Objective: identify which of 12 crystals of four elements has a density of 5.427 g/cm³, within 0.100 g/cm³. The density is calculated with PET-OMAD-S in UPET 0.3.1, one candidate at a time.

The table below gives the mean atomic mass of every candidate, which is known beforehand.

```
candidate,structure,mean atomic mass (u)
TiVW2Se8,Cmm2,92
ScPb2AsS6,Fm-3m,73
AlIn4Sb4As,P4mm,105
Cd4HgTe3Se2,Imm2,119
ZnCd3Te2Se2,Cmm2,102
Li2TaNbO6,Amm2,38
TiPd2PtGe2,P2/m,100
ScInSnSe4,I-4m2,85
Zn2InCuS4,I-42m,55
MgAu2SnS4,I-4,83
TiAl3WSn,Fdd2,72
NaCNO,R3m,16
```

For crystals of four elements, earlier results show that those with a higher mean atomic mass mostly have a higher density. The next candidate is chosen on this basis.

1. The search starts with AlIn4Sb4As, which gives 6.605 g/cm³.
2. The result is above the target, so the next candidate has a lower mean atomic mass: ScInSnSe4, at 85 u. It gives 5.629 g/cm³.
3. A straight line through the last two results places the target at a mean atomic mass of about 81 u. Of the remaining candidates, MgAu2SnS4 is nearest, at 83 u, and gives 6.006 g/cm³.
4. The result for MgAu2SnS4 moved away from the target, contrary to the rule of thumb. The mean atomic mass is therefore not the only factor. The search continues. To bring the value down, a crystal with a lower mean atomic mass is taken: ScPb2AsS6, at 73 u. Its result is 5.493 g/cm³.

This crystal meets the target of 5.427 g/cm³ within tolerance. The search ends after four runs.